**Search over share of Ge replaced by Si for a target mean nearest-neighbour distance in TiCo6Ge6 (P6/mmm)**

For TiCo6Ge6 (P6/mmm), we look for the share of Ge replaced by Si that gives a mean nearest-neighbour distance of 2.359 Å within 0.003 Å, using PBE calculations in CP2K. Runs are possible only at 0, 33.3, 50, 83.3 and 100 %, and the search therefore stays within this set.

The first run, at 83.3 %, gives 2.368 Å. This is too high, and one run does not show which way to go, so we make a second run at 100 %. It gives 2.360 Å. The result meets the target of 2.359 Å within the tolerance, so the search stops here.